A target substitution energy among point defects in crystals that contain silicon

Search among 10 point defects in crystals that contain silicon for a substitution energy of 1.012 eV, within 0.100 eV. Each candidate is calculated separately with PET-OMat-S, using UPET 0.3.1.

Earlier calculations give the change in volume per atom for each candidate, as listed below.

```
candidate,crystal structure,defect,change in volume (%)
MoSi2,P6_222,"Bi-doped, cell of 27 atoms",4.25
WSi2,I4/mmm,"Mn-doped, cell of 27 atoms",0.46
Si7Sn,P3m1,"P-doped, cell of 32 atoms",-0.37
Si7Sn3,R3m,"Bi-doped, cell of 40 atoms",0.75
ZrTiSi4,F222,"Sc-doped, cell of 36 atoms",-0.21
W3Si5Ge,Fmm2,"V-doped, cell of 27 atoms",-0.52
ZrSi2Ge3N8,Imm2,"Bi-doped, cell of 28 atoms",4.50
Be4NiSi,F-43m,"Al-doped, cell of 24 atoms",4.95
Y2AlSi2,Immm,"Ga-doped, cell of 35 atoms",0.53
Fe3Si,Fm-3m,"Al-doped, cell of 32 atoms",0.92
```

Earlier results for point defects in crystals that contain silicon show that those with a larger change in volume per atom mostly have a higher substitution energy. This guides the choice of the next candidate.

1. The search begins with P-doped Si7Sn, which gives 0.261 eV.
2. To raise the result, Bi-doped Si7Sn3 is taken next, with a larger change in volume per atom of 0.75 %. It gives 1.001 eV.

The result is within the tolerance, so this is the crystal that was looked for.